### Search for the strain along [100] under uniaxial stress at which Cd3TeSe2 (Cmc2_1) reaches a target minimum direct gap

It is to be determined at which strain along [100] under uniaxial stress the minimum direct gap of Cd3TeSe2 (Cmc2_1) reaches 1.00 eV, within 0.01 eV. This is answered by calculations with r2SCAN in the unnamed code. Calculations can be performed only at -3.6, -2.4, -1.2 and 0 %.

The search is started at 0 %, where 1.12 eV is found. With the first run made at a limit of the range and its value too high, settings on only one side are left for consideration. -2.4 % is selected next. The result is 1.05 eV. The last two runs are joined by a straight line, which meets the target at roughly -4.1 %. A run at -3.6 %, the nearest available setting, yields 1.00 eV. This result is accepted as within the tolerance, and the search is concluded.